Which of 11 films that contain sulfur has an electron affinity of 1.653 eV within 0.100 eV? Candidates calculated in turn with r2SCAN using VASP. Known values of band gap from previous calculations, per candidate:

| candidate | crystal structure | film | band gap (eV) |
|---|---|---|---|
| K2S(111) | antifluorite | 4.2 Å | 2.358 |
| ThSO(100) | P4/nmm | 3.9 Å | 3.747 |
| ZnS(110) | zinc blende | 3.8 Å | 3.339 |
| ZnCd2SeS2(100) | I-4m2 | 4.1 Å | 2.370 |
| La2SO2(10-11) | P-3m1 | 6.2 Å | 3.524 |
| SrS(110) | rock salt | 12.7 Å | 2.562 |
| NaS(11-20) | P6_3/mmc | 6.7 Å | 1.659 |
| Ag3PS4(100) | Pmn2_1 | 11.3 Å | 2.166 |
| In4CdSb4S(11-20) | R3m | 6.8 Å | 0.681 |
| GaInTeS2(010) | Imm2 | 7.5 Å | 2.274 |
| Cu2SiSeS2(010) | Imm2 | 22.0 Å | 0.560 |

Guide for the search: in earlier results for films that contain sulfur, electron affinity mostly falls as band gap rises, a larger band gap going with a smaller electron affinity.

NaS(11-20) first. Result 2.618 eV. Too high, so the search moves to a larger band gap. SrS(110), with 2.562 eV, gives 1.718 eV. Accepted as the crystal looked for. Total: two runs.